# WMoO4 (Cm): lattice parameter c as controlled by pressure

Target: a lattice parameter c of 4.8596 Å ± 0.0010 Å for WMoO4 (Cm). The setting varied is pressure, and each run is a PBE+D3(BJ) calculation in GPAW 26.7.0. The available settings are limited to 0, 1, 2, 3 and 4 GPa.

A first calculation at 0 GPa returns 4.8812 Å. The current value is too high, and pressure usually shortens the lattice parameters. The search therefore continued with 1 GPa, which produced 4.8755 Å. A straight line through the last two runs reaches the target at about 3.8 GPa. The nearest available setting is 4 GPa, which gives 4.8593 Å. This meets the target within the tolerance, and the search finished after three runs.